Search for a wanted Debye temperature among crystals of space group P4/mmm

We look for a crystal with a Debye temperature of 152.60 K, within 10.00 K, among 14 crystals of space group P4/mmm. Candidates are calculated one at a time with PET-OMAD-S, using UPET.

The following table gives the mean nearest-neighbour distance of the candidates, based on earlier calculations.

| candidate | mean nearest-neighbour distance (Å) |
|---|---|
| Nb2CuRu | 2.713 |
| CaIn2Sn | 3.254 |
| TiTa2Ru3 | 2.679 |
| HfAlC2 | 2.218 |
| Si2GeSn | 2.696 |
| Al5GaN6 | 2.019 |
| Al2NiRh | 2.535 |
| Ta2SiC | 2.391 |
| TiRu6Mo | 2.681 |
| ZnAlRh2 | 2.571 |
| NbCo2Rh | 2.598 |
| NaAgCl2 | 2.740 |
| Ta3Nb | 2.840 |
| TiTa4Ru5 | 2.691 |

Among crystals of space group P4/mmm, a larger mean nearest-neighbour distance has mostly gone together with a lower Debye temperature in earlier results, and the search uses this to choose the next candidate. A first calculation for Nb2CuRu gives a Debye temperature of 292.17 K. This is too high, so the next candidate has a larger mean nearest-neighbour distance: NaAgCl2, whose mean nearest-neighbour distance is 2.740 Å. It gives 223.61 K. The result is above the target. We therefore move to a crystal with a larger mean nearest-neighbour distance, namely Ta3Nb (2.840 Å), which gives 159.38 K. That value is close enough to 152.60 K, so this crystal is the one sought, found after three runs.